This search asks at which pressure ZnPb3S4 (R-3m) reaches a lattice parameter a of 3.96 Å, within 0.01 Å. UPET 0.3.1 with PET-OMat-S supplies the values. The available runs use 0, 2, 4 and 6 GPa, and nothing lies in between.

Starting at 2 GPa, we find 4.00 Å. At this point the value is too high. The next run uses 6 GPa, because pressure usually shortens the lattice parameters, and it gives 3.91 Å. A straight line through the last two runs reaches the target at about 3.8 GPa. The nearest available setting is 4 GPa, and it gives 3.95 Å. The search ends here, since the result matches 3.96 Å within the tolerance.